### Searching crystals of three elements for a target band gap

The task is to find which of 12 crystals of three elements has a band gap of 1.71 eV, within 0.09 eV. The band gap is calculated for one candidate at a time, with PBEsol in the unnamed code.

The mean atomic mass needs no calculation here. The known values are listed below.

```json
[
  {"candidate": "MgZnO2 (P3m1)", "mean atomic mass (u)": 30.42},
  {"candidate": "Al3InN4 (P1)", "mean atomic mass (u)": 31.47},
  {"candidate": "Mn3ZnN (Pm-3m)", "mean atomic mass (u)": 48.84},
  {"candidate": "SrSnO3 (Pm-3m)", "mean atomic mass (u)": 50.87},
  {"candidate": "BaPdS2 (Cmcm)", "mean atomic mass (u)": 76.97},
  {"candidate": "KZr4As3 (R-3m)", "mean atomic mass (u)": 78.59},
  {"candidate": "MgCdTe2 (P-4m2)", "mean atomic mass (u)": 97.98},
  {"candidate": "SnSb2Te4 (R-3m)", "mean atomic mass (u)": 124.66},
  {"candidate": "Mg2BiAs2 (Immm)", "mean atomic mass (u)": 81.49},
  {"candidate": "WTeS (P3m1)", "mean atomic mass (u)": 114.50},
  {"candidate": "ZrVF6 (Fm-3m)", "mean atomic mass (u)": 32.02},
  {"candidate": "Ga3InN4 (Cm)", "mean atomic mass (u)": 47.50}
]
```

Earlier results for crystals of three elements show a trend. Those with a higher mean atomic mass mostly have a smaller band gap. This guides the choice. The rule applies only to crystals of three elements.

The first candidate is Ga3InN4. Its band gap comes out at 0.83 eV. The result is too low. Next comes MgZnO2, with a lower mean atomic mass of 30.42 u. Its value is 1.71 eV. The match is found. The search ends here, after two runs.